Using the unnamed code with r2SCAN, several runs were made to find the share of S replaced by Se at which LaS (rock salt) has a volume per atom of 26.30 Å³, allowing a difference of 0.10 Å³. Only a fixed set of settings is available for the runs, namely 0, 25, 50, 75 and 100 %.

The first run, at 75 %, gives 27.76 Å³.
So far the value is too high, and one run cannot tell which way to go. The second run, at 100 %, gives 28.47 Å³.
A linear estimate from the last two runs gives about 24 %. The next run is therefore made at 25 %, the nearest available setting, and gives 26.29 Å³.
This meets the target of 26.30 Å³ within the tolerance, and the search ends.

The following table gathers every run from this section, listed in the order they were made.

\begin{tabular}{lr}
\hline
share replaced (\%) & volume per atom (Å³) \\
\hline
75 & 27.76 \\
100 & 28.47 \\
25 & 26.29 \\
\hline
\end{tabular}